### Finding a crystal with a chosen change in volume per atom among tellurium-doped crystals

The question is which of 11 tellurium-doped crystals has a change in volume per atom of 3.27 %, within 0.10 %. The change in volume per atom is calculated with rev-vdW-DF2 in VASP, one candidate at a time. The distance to the site's neighbours of every candidate is available from previous calculations, listed below.

```
candidate  crystal structure                      defect  mean distance to neighbours (Å)
Sn2SeS3                 P3m1  Te-doped, cell of 36 atoms                             2.90
HgS                   P3_221  Te-doped, cell of 24 atoms                             2.68
PtSe2              CdI2 type  Te-doped, cell of 27 atoms                             2.79
InI                     Cmcm  Te-doped, cell of 24 atoms                             3.16
TaMo3Se8               P-6m2  Te-doped, cell of 36 atoms                             2.72
Hf2Se3S                   Pm  Te-doped, cell of 24 atoms                             2.88
Mo2SeS3               P2_1/m  Te-doped, cell of 24 atoms                             2.71
HfS2               CdI2 type  Te-doped, cell of 27 atoms                             2.86
InSe                P6_3/mmc  Te-doped, cell of 32 atoms                             3.03
PtS2               CdI2 type  Te-doped, cell of 27 atoms                             2.62
MoPI                  P6_3mc  Te-doped, cell of 24 atoms                             2.75
```

Looking at earlier results for tellurium-doped crystals, the ones with a larger distance to the site's neighbours mostly show a smaller change in volume per atom, so the distance to the site's neighbours serves as a guide in the choice. For Te-doped Mo2SeS3, the first one tried, the change in volume per atom is 2.05 %. We are below the target, so I chose Te-doped PtS2, which has a smaller distance to the site's neighbours (2.62 Å). The calculation gives 3.26 %. So this crystal is the one, found after two runs.